### Determination of the biaxial strain in the (001) plane at which TiSiO4 (F-43m) attains a specified strain normal to the plane

This entry documents a search for the biaxial strain in the (001) plane at which TiSiO4 (F-43m) attains a strain normal to the plane of 2.20 % (tolerance 0.20 %), using rigid-ion Morse in LAMMPS. Results exist for the settings -1.5, -0.75, +0.75 and +1.5 % only. Intermediate settings were not computed.

The first run, at -0.75 %, gives 1.08 %. As a crystal that is stretched in a plane usually gets thinner across it, and the value obtained so far was too low, the search continued with -1.5 %. The result was 2.15 %. The result is close enough to 2.20 %, so no further runs are needed. The search took two runs.